Using GPAW 26.7.0 with PBEsol, the mean nearest-neighbour distance is calculated for one of 10 crystals that contain cobalt after another, until one comes within 0.0200 Å of 2.6666 Å.

The mean atomic mass of each candidate is already known and listed below.

| candidate | structure | mean atomic mass (u) |
|---|---|---|
| NbCoAgRh | Pmmm | 90.65 |
| CoCu3 | Fm-3m | 62.39 |
| CoW2B2 | Immm | 89.65 |
| NbCo2 | cubic Laves | 70.26 |
| Co2Ir | I4/mmm | 103.36 |
| Co2Ni2AsP3 | Pmm2 | 50.39 |
| Co2WSnO7 | Cm | 48.40 |
| FeCoPd | I4mm | 73.73 |
| CoRu2Mo | P-6m2 | 89.26 |
| MnGa3Co3Pb | R3 | 81.01 |

For crystals that contain cobalt, earlier results point to a simple pattern: the mean atomic mass and the mean nearest-neighbour distance tend to rise together. A higher mean atomic mass mostly means a larger mean nearest-neighbour distance, and the choice follows from that.

1. The search starts with CoRu2Mo, which gives 2.5756 Å.
2. Too low. Moving to a higher mean atomic mass, the next choice is NbCoAgRh (90.65 u), which yields 2.6679 Å.

That matches 2.6666 Å within the tolerance, so this crystal is the one sought, found after two runs.